Among 8 point defects in crystals that contain lithium, the aim was to find one with a change in volume per atom of -0.989 %, within 0.200 %. Each candidate was calculated separately with rSCAN in VASP 6.6.1.

From earlier calculations, the distance to the site's neighbours of every candidate was already known. These values are listed below.

```
candidate	crystal structure	defect	mean distance to neighbours (Å)
LiVO3	R-3	25% Pb	2.4724
LiYZrHf	P3m1	25% Ta	3.1524
NaLiPd6	C2/m	16.7% Pt, +2% biaxial strain in the (001) plane	2.7586
LiC	Immm	6.25% Mg, −1.5% biaxial strain in the (100) plane	2.1647
LiAl2Pd	Heusler	Ag-doped, cell of 32 atoms	2.6705
Li2S	antifluorite	Cd-doped, cell of 48 atoms	2.7158
Li5GaTeN2	P4/mmm	Sb-doped, cell of 36 atoms	2.9010
Li4SeS	R-3m	25% As	2.5947
```

Among point defects in crystals that contain lithium, a larger distance to the site's neighbours had mostly come with a smaller change in volume per atom in earlier results, so this trend was followed when picking candidates.

For the first candidate, LiYZrHf with 25% Ta, the change in volume per atom was -2.085 %. Since the result was below the target, I moved to a smaller distance to the site's neighbours and took Sb-doped Li5GaTeN2 (2.9010 Å). This gave -1.074 %. This matched the target of -0.989 %, and the search was stopped.